The aim is a lattice thermal conductivity at 300 K of 89 W/(m K) (tolerance 1 W/(m K)) for TiSiC2 (P3m1), to be reached by varying the strain along [0001] under uniaxial stress. Calculations use PET-OMAD-S in UPET 0.3.1. Calculations are available only at -2, -1, +1 and +2 %.

The search begins at +2 %, with a result of 91 W/(m K).

The first run used a setting at one end of the available range and gave a value above the target, so only settings on one side remain. The next run, at −1 %, gives 74 W/(m K).

The runs at −1 % and +2 % enclose the target. An intermediate run at +1 % returns 85 W/(m K).

Between the neighbouring settings +1 % and +2 %, the results enclose the target of 89 W/(m K) without either falling inside the tolerance. The best available value is 91 W/(m K), obtained with +2 %. Interpolating linearly, the target would be reached at about +1.7 %.